Which of 8 crystals of space group P-43m has a Debye temperature of 333.28 K, to within 6.00 K? The Debye temperature is calculated for one candidate after another with PET-MAD-S 1.6 in UPET 0.3.1.

Listed here is mean nearest-neighbour distance for the candidates, as found in earlier calculations.

```
candidate    mean nearest-neighbour distance (Å)
Si5Sn3                                      2.47
Ti4PdPt3Si4                                 2.54
Cu4I3Br                                     2.53
Sr4H3F5                                     2.51
Ti4PdPt3Ge4                                 2.57
LiBF4                                       1.50
Mg4SnN4                                     2.08
Ti4PdPt3Sn4                                 2.67
```

For crystals of space group P-43m, earlier results indicate that Debye temperature mostly falls where mean nearest-neighbour distance is larger. The search uses this to pick candidates.

1. For the first candidate, Mg4SnN4, the Debye temperature comes out at 673.51 K.
2. Too high. Next is Ti4PdPt3Sn4, whose mean nearest-neighbour distance of 2.67 Å is larger, with a result of 298.51 K.
3. Next, Ti4PdPt3Ge4 is chosen, since its mean nearest-neighbour distance of 2.57 Å lies nearest to the 2.62 Å given by a straight line through the last two results. It gives 331.86 K.

With this result the crystal that was looked for has been found.